## Selecting from crystals that contain arsenic a crystal of given density

Calculations with Quantum ESPRESSO 7.5, using LDA, are performed candidate by candidate in order to find which of 10 crystals that contain arsenic has a density of 5.569 g/cm³, within 0.200 g/cm³.

For each candidate, the mean atomic mass is available beforehand, as shown below.

| candidate | mean atomic mass (u) |
|---|---|
| NaYAsBr (R3m) | 67 |
| GaBSbAs (Pmm2) | 69 |
| Hf3Si3As8 (Imm2) | 87 |
| Al3AsP2 (I-4m2) | 36 |
| Mg2Ge2SbAs2P (C2) | 62 |
| MoAs (I4_1md) | 85 |
| CoAs (NiAs type) | 67 |
| LiAsO3 (R-3) | 26 |
| In4AsP3 (Amm2) | 78 |
| GaInAs2 (P4/mmm) | 84 |

The choice is guided by earlier results for crystals that contain arsenic, in which the density is mostly higher where the mean atomic mass is higher.

For Al3AsP2, the first crystal calculated, the density is 2.900 g/cm³. The value lies below the target, and NaYAsBr, whose mean atomic mass of 67 u is higher, is tried next. The result is 4.373 g/cm³. The next candidate, In4AsP3, has a higher mean atomic mass, namely 78 u, since the last result was too low. Its value is 5.138 g/cm³. Of the candidates not yet calculated, GaInAs2, with a mean atomic mass of 84 u, lies nearest to the linear estimate of 84 u. It gives 6.860 g/cm³. Taken together, the results so far and the rule that guided the search require the sought crystal to have a mean atomic mass between 78 u and 84 u, yet none of the candidates still untried falls within that interval. The closest result, 5.138 g/cm³, was that of In4AsP3.